Our question: which of 10 crystals of space group I-42d that contain arsenic has a lattice parameter c of 11.1144 Å, within 0.0400 Å? We calculate the lattice parameter c for one candidate at a time, with PET-OMat-S+D3(BJ) in UPET 0.3.1.

To guide the choice, we use the mean atomic mass. It is known for all candidates, as listed below.

| candidate | mean atomic mass (u) |
|---|---|
| CdSnAs2 | 95 |
| ZnSnAs2 | 83 |
| ZnSiAs2 | 61 |
| MgSnAs2 | 73 |
| CdPbAs2 | 117 |
| MgGeAs2 | 62 |
| In2AsP | 84 |
| GaAlAs2 | 62 |
| CdSiAs2 | 73 |
| MgSiAs2 | 51 |

In earlier results for crystals of space group I-42d that contain arsenic, mean atomic mass and lattice parameter c mostly rise together. So we pick candidates by their mean atomic mass. First up: In2AsP. We get a lattice parameter c of 11.9839 Å. Above the target, so the next candidate should have a lower mean atomic mass. ZnSiAs2, at 61 u, gives 10.9208 Å. To bring the value up, the next candidate has a higher mean atomic mass: MgGeAs2 (62 u). The result is 11.0979 Å. We have found the crystal we were looking for. The search is over.